# The electron affinity across films that contain aluminium and a match to the target

I went looking among 15 films that contain aluminium for one with an electron affinity of 4.23 eV (tolerance 0.07 eV), running GPAW with r2SCAN on one candidate after another. Here is the band gap for each candidate, taken from earlier calculations:

| candidate | crystal structure | film | band gap (eV) |
|---|---|---|---|
| Al2SbAs(11-20) | P3m1 | 6.3 Å | 0.90 |
| AlGaS3(001) | C2/m | 20.3 Å | 1.77 |
| Al4InSb4P(100) | I-4 | 9.6 Å | 0.66 |
| Al4CO4(010) | Cmc2_1 | 8.6 Å | 0.90 |
| Al2Ga3Sb5(100) | Imm2 | 8.7 Å | 0.96 |
| AlBN2(11-20) | R3m | 4.3 Å | 1.65 |
| AlGeP(11-20) | P3m1 | 7.8 Å | 0.72 |
| Al3AsPN(11-20) | P3m1 | 7.3 Å | 1.74 |
| Al2SbP(110) | – | 9 Å, P at the surface | 1.06 |
| AlB2N3(010) | Cc | 4.0 Å | 3.05 |
| Al2PN(11-20) | R3m | 8.7 Å | 1.14 |
| Al2InAs3(11-20) | P3m1 | 4.1 Å | 2.19 |
| Al3Sb2As(010) | Imm2 | 12.7 Å | 0.99 |
| Al2O3(11-20) | R3m | 7.5 Å | 4.02 |
| Al3As2P(100) | I-4m2 | 4.0 Å | 2.45 |

The choice was guided by earlier results on films that contain aluminium: those with a larger band gap mostly have a smaller electron affinity.

I started with Al2PN(11-20), whose electron affinity came out at 4.03 eV.

That was too low. I tried Al2SbAs(11-20) next, with a band gap of 0.90 eV, which is smaller, and found 4.46 eV.

A straight line through the last two results puts the target at a band gap of about 1.03 eV. Of the crystals left, Al2SbP(110) comes nearest (1.06 eV), and it gave 4.21 eV.

So this is the crystal I was looking for, and I stopped after three runs.